Finding the biaxial strain in the (0001) plane that gives CuIr (WC type) a chosen density

Using PBE in Quantum ESPRESSO, we vary the biaxial strain in the (0001) plane for CuIr (WC type) until its density comes to 15.329 g/cm³, within 0.020 g/cm³. We can run the calculations at 0, +0.75, +1.5 and +2.25 %, and at no other settings.

The first run, at 0 %, gives 15.728 g/cm³.

Because stretching a crystal usually lowers its density, a value that is too high calls for +1.5 % next. This run gives 15.449 g/cm³.

From the last two runs, a linear estimate places the target at about +2.15 %. At +2.25 %, the nearest available setting, we obtain 15.316 g/cm³.

This is within the tolerance, so the search ends here.